Among 9 crystals of space group P-3m1 that contain nitrogen, one with a density of 5.44 g/cm³ is sought. The tolerance is 0.20 g/cm³. Calculations run one by one with VASP and PBE. For each candidate, the mean atomic mass is known in advance:

```
candidate  mean atomic mass (u)
Ti2CrN3                   31.63
NbMo3N4                   54.60
Hf2TiN3                   74.48
ZrHfVN3                   60.45
Nb4CS2N                   57.72
CrMo5N6                   51.32
Zr4Al2CN                  55.61
Nb2VN3                    46.46
Sc5TiN6                   29.72
```

This search draws on earlier results for crystals of space group P-3m1 that contain nitrogen. In those, the density was mostly higher when the mean atomic mass was higher. The next candidate is chosen accordingly.

The search starts with Nb4CS2N. The result is 6.98 g/cm³. The value is too high. The search moves to a lower mean atomic mass. For Nb2VN3, with 46.46 u, the result is 7.62 g/cm³. The step to Nb2VN3 went the wrong way. The rule of thumb does not always hold. The mean atomic mass is one factor among others. Since the value is too high, Ti2CrN3 is tried next for its lower mean atomic mass of 31.63 u. It gives 5.63 g/cm³. With this result the search is complete after three runs. This crystal is the answer.